Finding the pressure that gives TaW2Mo2C5 (P3m1) a chosen density

The aim is to find the pressure that brings the density of TaW2Mo2C5 (P3m1) to 12.56 g/cm³ within 0.01 g/cm³. We calculate this with r2SCAN in the unnamed code. We compute this quantity only at 0, 1.5, 3, 4.5 and 6 GPa.

A first calculation at 1.5 GPa gives 12.61 g/cm³.

So far the value is too high. The known trend that pressure raises the density points toward 0 GPa, and the run there produces 12.56 g/cm³. This result lies within the tolerance, and the search ends.